### Searching films that contain oxygen for a chosen electron affinity

An electron affinity of 4.904 eV, within 0.050 eV, is wanted from one of 8 films that contain oxygen. Calculations with RPBE+D3 in GPAW 26.7.0 test the candidates one after another. The structures were relaxed beforehand with PBE. The table below shows the band gap of each candidate, as found in earlier calculations.

| candidate | crystal structure | film | band gap (eV) |
|---|---|---|---|
| MgZnO2(10-10) | R-3m | 5.3 Å | 1.157 |
| Ga3InO6(100) | – | 12 Å, In at the surface | 2.103 |
| Zn3CdO4(11-20) | P3m1 | 8.4 Å | 1.028 |
| SiO2(0001) | P3_221 | 5.5 Å | 3.564 |
| CdO(110) | zinc blende | 9.1 Å | 0.609 |
| Ga2O3(100) | – | 12 Å, Ga at the surface | 2.083 |
| ZnBeO2(110) | I-42d | 9.1 Å | 2.693 |
| AlGa3O6(100) | – | 12 Å, Al at the surface | 2.453 |

Earlier results for films that contain oxygen link the two properties: a larger band gap usually means a smaller electron affinity. We use this to choose.

1. The first calculation, for AlGa3O6(100), gives an electron affinity of 4.158 eV.
2. Since the value is too low, the next candidate has a smaller band gap. That is MgZnO2(10-10), with 1.157 eV. Its result is 3.584 eV.
3. MgZnO2(10-10) breaks the rule, since its result moved away from the target. The band gap alone does not decide. We continue. Since the value is too low, the next candidate has a smaller band gap. That is CdO(110), with 0.609 eV. Its result is 4.908 eV.

This crystal fits. No further candidate is needed.